The ionisation energy of films with (101) faces and a search for a chosen value

This search asks which of 10 films with (101) faces reaches an ionisation energy of 6.809 eV, within 0.100 eV. We use PBEsol in GPAW 26.7.0 and calculate one candidate at a time.

The following table gives, for each candidate, the band gap found in earlier calculations.

\begin{tabular}{lrrr}
\hline
candidate & crystal structure & film & band gap (eV) \\
\hline
InTlTe2(101) & I4/mcm & 5.4 Å & 0.88 \\
Sc2BiSeBrO3(101) & – & 7 Å, Se at the surface & 2.57 \\
Hf3S2O4(101) & – & 9 Å, S at the surface & 2.29 \\
NaMgAs(101) & P4/nmm & 11.2 Å & 0.50 \\
Bi2SO2(101) & I4/mmm & 10.9 Å & 1.60 \\
SnF2(101) & P4\_12\_12 & 8.6 Å & 3.40 \\
GeO2(101) & rutile & 7.3 Å & 1.77 \\
ZnGa2S4(101) & – & 9 Å, S at the surface & 1.97 \\
Cs2RbIn3Te6(101) & – & 8 Å, Cs at the surface & 1.31 \\
ZrO2(101) & P4\_2/nmc & 8.8 Å & 3.63 \\
\hline
\end{tabular}

Our choice was guided by earlier results for films with (101) faces, which show that those with a larger band gap mostly also have a higher ionisation energy.

The first candidate is Cs2RbIn3Te6(101), and its ionisation energy comes out as 4.428 eV. That lies below the target, so we move to SnF2(101), which has a larger band gap of 3.40 eV. The calculation gives 5.886 eV. That is too low. The next candidate should have a larger band gap, so we choose ZrO2(101), with 3.63 eV, and obtain 6.826 eV. With this result the crystal meets the requirement, and the search stops.